We look among 12 crystals that contain gallium for a formation energy of -0.28 eV/atom, within 0.07 eV/atom. The formation energy is computed for a single candidate at a time, using r2SCAN in VASP.

Earlier calculations supply one number per candidate: its mean nearest-neighbour distance. The table gives these numbers.

```
candidate,mean nearest-neighbour distance (Å)
GaInTe2 (P4/mmm),3.033
GaInAsP (Pmn2_1),2.429
AlGaIn2Sb4 (Pm),2.708
Al4Ga3InN8 (Cm),1.912
Al3Ga5C6 (Pm),1.987
LiGa (Fd-3m),2.670
GaMoO4 (Cmmm),1.935
Al2Ga3In2BP8 (Pm),2.295
GaH2F (P4/mmm),1.758
Y2ScGaO6 (R3),2.079
GaBiTeO6 (P312),1.986
Al3Ga2As5 (R3m),2.455
```

A rule of thumb guides the next pick. In earlier results for crystals that contain gallium, those with a larger mean nearest-neighbour distance mostly have a higher formation energy. For LiGa, the first candidate, the formation energy is -0.38 eV/atom. That falls short. Next is AlGaIn2Sb4, whose mean nearest-neighbour distance is larger at 2.708 Å. The calculation yields -0.22 eV/atom. The result is within the tolerance of the target value. This crystal is the answer.